The task is to find the biaxial strain in the (001) plane at which the volume per atom of Fe2Ni3Pt3 (P4mm) reaches 12.44 Å³, within 0.01 Å³. This is answered by calculations with PBEsol in VASP 6.6.1. Runs are possible at -1.5, -0.75, 0, +0.75 and +1.5 %, and at no intermediate or other setting.

The first run, at 0 %, gives 12.57 Å³. With the value too high, the choice of the next setting follows from physics: stretching a crystal usually gives it more volume. The run at −0.75 % gives 12.50 Å³.

The straight line through the two most recent results meets the target at roughly −1.39 %. At −1.5 %, the nearest setting available, the result is 12.43 Å³. The result agrees with the target of 12.44 Å³ within the tolerance, so the search is complete after three runs.